Selection by formation energy among crystals that contain zinc

Calculations with PBEsol in VASP 6.6.1 are used to identify, among 9 crystals that contain zinc, a crystal with a formation energy of −0.58 eV/atom, within 0.04 eV/atom. Candidates are taken one at a time. Values of mean nearest-neighbour distance from earlier calculations are available for all candidates and are given below.

| candidate | mean nearest-neighbour distance (Å) |
|---|---|
| Zn2GePbO6 (R3) | 1.959 |
| Zn2CdS3 (Cmc2_1) | 2.355 |
| ZnCdSe2 (P3m1) | 2.493 |
| Zn3HgTe3S (Pmm2) | 2.502 |
| Mg3Zn4InPt4 (Pmm2) | 2.654 |
| Zn3CdTe2Se2 (Pm) | 2.511 |
| Zn2Hg2TeSe2S (P3m1) | 2.493 |
| Zn3CdO4 (P-43m) | 2.008 |
| Zn6Te5Se (Cmmm) | 2.740 |

For crystals that contain zinc, a larger mean nearest-neighbour distance has in earlier results usually been accompanied by a higher formation energy. The next candidate was selected accordingly.

For the first candidate, Zn2GePbO6, the formation energy comes out as −1.37 eV/atom. To raise the result, a candidate with a larger mean nearest-neighbour distance is selected: ZnCdSe2 (2.493 Å), giving −0.58 eV/atom. This crystal is therefore the one sought.